Which of 8 crystals of space group Fmm2 has a mean nearest-neighbour distance of 2.462 Å, within 0.020 Å? We calculate the mean nearest-neighbour distance for one candidate at a time with PBE in Quantum ESPRESSO 7.5.

The mean atomic mass of every candidate is known in advance. It is listed below.

```
candidate     mean atomic mass (u)
Cs2HgPdI3Cl3                 106.0
Cu2SnP2Cl2                    54.1
Zn3CdSe2S2                    66.3
W5Si7Ge3                      88.9
MgZnCd2Se2S2                  67.1
Fe3CoB2                       41.3
Rb2Sr8Si3S5                   62.0
Al3InAs2P2                    50.9
```

For crystals of space group Fmm2, earlier results show that a higher mean atomic mass mostly goes with a larger mean nearest-neighbour distance. This guides the choice.

We start with Al3InAs2P2, which gives 2.439 Å. That is too low. So we take a crystal with a higher mean atomic mass: Cu2SnP2Cl2, at 54.1 u. It gives 2.346 Å. Cu2SnP2Cl2 breaks the rule, since its result moved away from the target. The mean atomic mass alone does not decide. We continue. Since the value is too low, the next candidate has a higher mean atomic mass. That is Zn3CdSe2S2, with 66.3 u. Its result is 2.425 Å. The last two results, joined by a straight line, point to a mean atomic mass of about 72.0 u. Nearest among the remaining crystals is MgZnCd2Se2S2, with 67.1 u. Its result is 2.474 Å. This crystal fits. No further candidate is needed.